This search looks for the thickness of a hydrogen-capped film with (111) faces that brings the ionisation energy of Si (diamond) to 4.90 eV. A deviation of up to 0.01 eV is accepted. All runs use r2SCAN in VASP. The geometries used here come from an earlier relaxation with PBE. The set of possible settings was limited to 6.3, 9.5, 12.6 and 15.8 Å.

We begin at 9.5 Å. The result is 4.99 eV. The result is above the target. With only one point, the direction is unknown. A run at 6.3 Å gives 5.10 eV. The direction of the last step was wrong. A run at 12.6 Å, on the other side, yields 4.93 eV. The direction was right, but the step was too small. A run at 15.8 Å goes further and yields 4.90 eV. The tolerance is met, and the search stops after four runs.